We have 13 films that contain oxygen. We want one with a maximum atomic spin moment of 0.9 μB, give or take 0.2 μB. Each candidate is calculated separately with PBE in GPAW.

Before we start, let us look at what is known. Earlier calculations provide the mean nearest-neighbour distance of each candidate. The table lists them.

```
candidate       crystal structure                     film  mean nearest-neighbour distance (Å)
TiTaO4(100)                 I-4m2                    3.9 Å                               1.9057
SrMnPbO4(001)                   –  12 Å, Pb at the surface                               2.1062
MnFeO2(001)              I4_1/amd                    8.9 Å                               2.1537
MoGeO4(010)                  Cmmm                    6.7 Å                               1.8895
Fe2O3(0001)                  R-3c                    8.9 Å                               1.8880
Sr3Mn2O5(001)                   –  13 Å, Mn at the surface                               2.2951
TiNbO4(100)                 I-4m2                    3.9 Å                               1.8817
MoO2(100)                P4_2/mnm                    9.3 Å                               1.9607
VO2(010)                     Pnma                    3.9 Å                               1.7896
Sr2FeO4(001)                    –  12 Å, Sr at the surface                               2.1088
V2SeO3(100)                     –   9 Å, Se at the surface                               1.9482
CrAuO2(11-20)                R-3m                    9.1 Å                               1.9847
Zn3NiO4(10-10)                  –  11 Å, Ni at the surface                               1.9389
```

Earlier work on films that contain oxygen gives us a hint. If the mean nearest-neighbour distance is larger, the maximum atomic spin moment is mostly larger as well. We follow this hint when choosing.

1. We start with MnFeO2(001). The calculation gives 4.2 μB.
2. This result is too high. So we pick a crystal with a smaller mean nearest-neighbour distance. We choose VO2(010), whose mean nearest-neighbour distance is 1.7896 Å. It gives 1.0 μB.

So this crystal matches the target of 0.9 μB. We can stop the search now.